Finding a crystal with a chosen minimum direct gap among crystals that contain gallium

The question: which of 8 crystals that contain gallium has a minimum direct gap of 0.513 eV, within 0.070 eV? The minimum direct gap is calculated with rSCAN in GPAW, one candidate at a time. Before these calculations, all structures had been relaxed with PBEsol.

For each candidate, the mean atomic mass is already known:

| candidate | mean atomic mass (u) |
|---|---|
| GaInCu2S4 (I-4) | 55 |
| Al4GaP5 (Cm) | 33 |
| Ga3AlN4 (P3m1) | 37 |
| AlGaIn2Sb4 (Pmm2) | 102 |
| Al2Ga3InP6 (P-4m2) | 47 |
| GaIn3SbP3 (Pmm2) | 79 |
| AlGaInSb3 (Cm) | 96 |
| AlGa2PN2 (I-4m2) | 38 |

The trend holds within crystals that contain gallium. Earlier results link a higher mean atomic mass to a smaller minimum direct gap in most cases. So the mean atomic mass guides the choice.

1. We start with AlGaInSb3. The result is 0.746 eV.
2. The last result is too high. So the next candidate has a higher mean atomic mass: AlGaIn2Sb4, at 102 u. It gives 0.522 eV.

This is the crystal we were looking for. Its result matches the target, 0.513 eV.